We look for the biaxial strain in its plane that brings the mean nearest-neighbour distance of Sn2TeSe (single layer) to 2.7994 Å, allowing a deviation of 0.0010 Å. Each run uses HSE06 in VASP. Keep in mind that the crystal can be computed at -2.4, -1.2, 0, +1.2 and +2.4 % only.

At 0 %, the first calculation gives 2.8096 Å. Since the result is too high and one point alone does not give a direction, a second run follows at -1.2 %. The result is 2.8146 Å. The linear estimate from the last two runs is about +2.4 %. The closest setting we can use is +2.4 %, and there the result is 2.7990 Å. The search is therefore complete after three runs, with the result within the tolerance.